# Adjusting the strain along [100] under uniaxial stress to set the density of ZrTiCN (P4/mmm)

For ZrTiCN (P4/mmm), the aim was to find the strain along [100] under uniaxial stress at which the density came to 5.980 g/cm³, to within 0.010 g/cm³. This was done by calculations with revTPSS, using VASP. Only the settings -1.5, 0, +1.5 and +3 % were open to calculation.

A first run was made at 0 %. It gave 6.054 g/cm³.

Because stretching a crystal usually lowers its density, and the value up to this point was too high, +1.5 % was taken as the next setting. It yielded 6.002 g/cm³.

The change had been in the right direction but too small. A run further on, at +3 %, gave 5.951 g/cm³.

+1.5 % and +3 % were neighbouring settings, and the target of 5.980 g/cm³ lay between their results, yet neither came within the tolerance. The closer was +1.5 %, with 6.002 g/cm³. A straight line between the two results reached the target at about +2.1 %.